Which of these 12 sheets that contain zirconium has a band gap of 2.238 eV, to within 0.070 eV? We work through them one at a time with r2SCAN+D3(BJ) in VASP 6.6.1. Earlier calculations give the mean nearest-neighbour distance for each candidate, as listed below.

\begin{tabular}{lrr}
\hline
candidate & form & mean nearest-neighbour distance (Å) \\
\hline
ZrSnS4 & 2 layers & 2.554 \\
ZrHf3Se8 & 2 layers & 2.666 \\
ZrHf2TiSe8 & 2 layers & 2.613 \\
ZrTaSe2S2 & 2 layers & 2.530 \\
ZrNCl & single layer & 2.338 \\
ZrHf2Se5S & single layer & 2.622 \\
Zr3Se2S4 & 2 layers & 2.589 \\
ZrIN & single layer & 2.420 \\
ZrSn3S8 & 2 layers & 2.563 \\
ZrHfTiS6 & 2 layers & 2.466 \\
ZrHfS4 & 2 layers & 2.543 \\
ZrSnSe4 & 2 layers & 2.686 \\
\hline
\end{tabular}

For sheets that contain zirconium, earlier results show a band gap that is mostly smaller where the mean nearest-neighbour distance is larger. We let this guide which candidate to try.

1. First up is ZrHfTiS6, with a result of 1.004 eV.
2. To bring the value up we choose a smaller mean nearest-neighbour distance: ZrNCl has 2.338 Å and gives 2.206 eV.

This is close enough to the target of 2.238 eV, and the search ends with this crystal after two runs.